Among 10 crystals that contain oxygen, we look for one with a density of 6.802 g/cm³ ± 0.200 g/cm³. Candidates are calculated one by one with optB88-vdW in SIESTA 5.4.2. The mean atomic mass of each candidate is known in advance and given below.

| candidate | mean atomic mass (u) |
|---|---|
| MgO (rock salt) | 20 |
| AlAgW2O8 (P2/c) | 53 |
| IrRuO4 (Cmmm) | 60 |
| GaAgO2 (R-3m) | 52 |
| ZrHfGe2O8 (I-4) | 45 |
| LiInO (Pma2) | 46 |
| ZrHgCO (P3m1) | 80 |
| MgO (P4/mmm) | 20 |
| Ba2TiPbO6 (P4/mmm) | 63 |
| In2CO (P3m1) | 64 |

The choice follows a trend from earlier results for crystals that contain oxygen: where the mean atomic mass is higher, the density is mostly higher as well.

For LiInO, the first candidate, the calculated density is 4.627 g/cm³. The value is too low. Moving to a higher mean atomic mass, we take Ba2TiPbO6, whose mean atomic mass is 63 u, and obtain 7.053 g/cm³. A straight line through the last two results puts the target at a mean atomic mass of about 61 u. Of the remaining candidates, IrRuO4 comes nearest (60 u) and gives 9.178 g/cm³. Contrary to what its mean atomic mass suggests, the value for IrRuO4 moved away from the target. Factors other than the mean atomic mass matter, and the search goes on. To bring the value down, the next choice has a lower mean atomic mass: GaAgO2, with 52 u, giving 6.931 g/cm³. That matches the target of 6.802 g/cm³, and the search among the crystals stops here.